Using PET-OMat-S in UPET, we search for the biaxial strain in the (0001) plane that brings the isotopically pure lattice thermal conductivity at 300 K of Rb2PtC2 (P-3m1) to 6.68 W/(m K), accepting any result within 0.10 W/(m K). The calculations can be done at -1.5, 0, +1.5 and +3 % and at no other settings.

At 0 %, the starting point, the result is 5.62 W/(m K).

This is too low. A single run says nothing about which way the value moves, so we tried +1.5 % as well and got 4.80 W/(m K).

A straight line through the last two runs reaches the target at about −1.9 %. The nearest setting available is −1.5 %, and it gives 6.64 W/(m K).

The value is within the tolerance, and we stopped the search at this point, after three runs in total.